Strain normal to the plane of Na2LiS3 (Amm2) as a function of biaxial strain in the (001) plane

This section determines the biaxial strain in the (001) plane at which the strain normal to the plane of Na2LiS3 (Amm2) reaches 1.24 %, within 0.10 %. The question is answered by calculations with PBEsol in VASP 6.6.1. Results can be obtained at -2, -1, +1 and +2 %, and at no other settings.

The first run, at -1 %, gives 0.67 %.

It is known that a crystal that is stretched in a plane usually gets thinner across it. As the value at this stage is too low, the search proceeds to -2 %, which gives 1.25 %. The value falls within the accepted tolerance, which brings the search to an end after two runs.